**Selecting from crystals of space group P3m1 by their band gaps**

Among 11 crystals of space group P3m1, we look for one whose band gap comes to 0.89 eV, allowing 0.10 eV. The band gap is obtained with B3PW91 in PySCF, candidate by candidate. The structures used here are those obtained from a preceding relaxation with PBE.

The following table gives the mean atomic mass, known already, for all candidates.

```
candidate  mean atomic mass (u)
HgCdSe2                   117.7
Al3P2N                     26.2
SiSnC2                     42.7
GeSiC2                     31.2
Al2AsP                     40.0
Zn3Te2Se                   88.4
GaIn2P3                    65.4
InCuTe2                   108.4
GaAlSb2                    85.1
Al3SbAs2                   58.8
GaInN2                     53.1
```

In the search that follows, one guide is the trend seen earlier for crystals of space group P3m1: where the mean atomic mass is higher, the band gap is mostly smaller.

Calculated first, GaInN2 has a band gap of 1.49 eV. This is too high, so a crystal with a higher mean atomic mass comes next: GaIn2P3, with 65.4 u. It gives 1.45 eV. The result lies above the target. The next candidate therefore has a higher mean atomic mass, namely GaAlSb2 at 85.1 u, and gives 0.94 eV. Since this falls within the tolerance, the search is complete and this crystal is the answer.